### Finding the biaxial strain in the (001) plane that gives ZnGa2CdCu2S6 (P1) a target in-plane stress

The question here is at which biaxial strain in the (001) plane the in-plane stress of ZnGa2CdCu2S6 (P1) reaches 3.242 GPa, within 0.400 GPa, and we answer it with PET-OMAD-S calculations in UPET 0.3.1. Only the settings -2.4, -1.2, +1.2 and +2.4 % are available for runs, so the search is limited to these.

The search begins at -1.2 %, where the value is -1.804 GPa. Our current value is too low. Physics points the way here: more stretching needs more tensile stress. Following that, we moved to +2.4 % and obtained 3.365 GPa. With that, the result sits within the tolerance of the target, and the search closes after two runs.